# Strain along [001] under uniaxial stress and the mean nearest-neighbour distance of AgTe2Se (I4/mmm): locating a target value

The task is to find the strain along [001] under uniaxial stress at which AgTe2Se (I4/mmm) has a mean nearest-neighbour distance of 2.935 Å. A deviation of 0.001 Å is allowed. Each run is a calculation with SevenNet-l3i5, done in SevenNet. Only the following settings can be computed: -4.5, -3, -1.5 and 0 %.

We start at 0 %. The result is 2.928 Å. Step 2. The value from the first run is too low. That run used an end setting, so all remaining settings lie on one side of it. We take −1.5 % next. The result is 2.935 Å. This is within the tolerance, so the search ends.